Search over share of Be replaced by Cd for a chosen maximum zone-centre vibration frequency of BeSe (zinc blende)

At which share of Be replaced by Cd does the maximum zone-centre vibration frequency of BeSe (zinc blende) come to 175.4 cm⁻¹, within 20.0 cm⁻¹? This was determined from r2SCAN calculations in VASP. Apart from 0, 25, 50, 75 and 100 %, no settings are accessible to the runs.

Starting at 25 %, the result is 520.3 cm⁻¹. The value is above the target. Since a single run does not show which way to go, a second one was made at 50 %, giving 487.5 cm⁻¹. The last step went the right way but not far enough, so 100 % is tried next. It gives 180.5 cm⁻¹. That lies within the tolerance, and no further runs were needed.